Which of 15 crystals with the zinc-blende structure has a band gap of 2.43 eV, within 0.10 eV? To find out, the band gap is calculated for one candidate at a time with PBE0@PBE in GPAW. Before these calculations, the crystal structures had been relaxed with a different method, namely r2SCAN. The mean atomic mass is already known for every candidate, and the table below lists it.

```
candidate	mean atomic mass (u)
ZnTe	96
InP	73
AlSb	74
SiC	20
SnC	65
BN	12
GaN	42
CdSe	96
ZnS	49
AgCl	72
SiGe	50
BeTe	68
AlN	20
ZnO	41
CdS	72
```

For crystals with the zinc-blende structure, earlier results suggest that the mean atomic mass and the band gap tend to move in opposite directions: a higher mean atomic mass mostly comes with a smaller band gap. This guides the choice of candidates.

1. For the first candidate, AlN, the band gap is found to be 5.24 eV.
2. That result is too high, so a crystal with a higher mean atomic mass comes next: AlSb, whose mean atomic mass is 74 u. It gives 2.38 eV.

With that, the search is over, since this crystal matches the target within the tolerance after two runs.